The task is to find the share of Ga replaced by Si at which Ga2Cu (P4/mmm) has a distance to the site's neighbours of 2.676 Å, give or take 0.002 Å. We use r2SCAN in GPAW 26.7.0 and try one setting after another. Only 0, 6.25, 12.5 and 25 % are available as settings for the runs, and any answer must be chosen from among them.

We begin with a first run at 6.25 %, which gives 2.641 Å.

The value is below the target. Since one run does not show the direction, we try 12.5 % next and get 2.640 Å.

The last step went the wrong way, so the next run is at 0 %, on the other side. It gives 2.676 Å.

That result is close enough to the target, 2.676 Å, and the search ends after three runs.